Which strain along [001] under uniaxial stress brings the mean nearest-neighbour distance of BaO2 (I4/mmm) to 1.8853 Å, within 0.0010 Å, was established by successive PBEsol calculations with CP2K. Only the settings -0.75, 0, +0.75 and +1.5 % can be examined, as the runs are restricted to these values.

A first run at 0 % produces 1.8954 Å. Because stretching a crystal usually moves its atoms apart, a result that is too high points to the side of the range where -0.75 % lies, and the run at that setting gave 1.8856 Å. That result falls within the tolerance, which brought the search to an end.